**Crystals of space group Cmcm with a chosen maximum zone-centre phonon frequency without LO shift**

The task is to find, among 11 crystals of space group Cmcm, one with a maximum zone-centre phonon frequency without LO shift of 154 cm⁻¹, within 20 cm⁻¹. Candidates are calculated one by one with PET-MAD-S 1.6 in UPET 0.3.1.

Each candidate has a known volume per atom from earlier work. The values are these:

```
candidate,volume per atom (Å³)
RbPbI3,44.4
CsY2CuS4,24.3
LiMgF3,9.7
YAg,24.7
MgZnHF3,10.7
Au2PbSb2,30.6
TlCdI3,37.2
BaAsF,23.9
NiB,7.9
NaBCl4,23.9
KCuS2,29.2
```

Among crystals of space group Cmcm, earlier results link the two properties. When the volume per atom is larger, the maximum zone-centre phonon frequency without LO shift is mostly lower. The choice follows this.

The search begins with BaAsF, whose maximum zone-centre phonon frequency without LO shift is 242 cm⁻¹. Since the result is too high, the next candidate has a larger volume per atom. This is YAg, with 24.7 Å³. Its result: 147 cm⁻¹. The tolerance is met, so this is the crystal we wanted.